CaMg2As2 (P-3m1): search over pressure for a target minimum direct gap

Goal: a minimum direct gap of 2.74 eV (within 0.02 eV) for CaMg2As2 (P-3m1), to be reached by adjusting the pressure. All runs used HSE06@PBE in GPAW 26.7.0. The crystal structures had been relaxed with PBEsol before these calculations. The runs were limited to 0, 1, 2, 3 and 4 GPa. No other settings were possible.

The first run, at 0 GPa, gave 2.41 eV. The first run had used a setting at one end of the range, and its result was too low. Only settings on one side were left, so 2 GPa came next. It gave 2.58 eV.

A linear estimate placed the target at about 3.9 GPa. The run was made at 4 GPa instead, as the nearest possible setting, and gave 2.74 eV. The run at 4 GPa gave 2.74 eV, which met the target of 2.74 eV. This took three runs.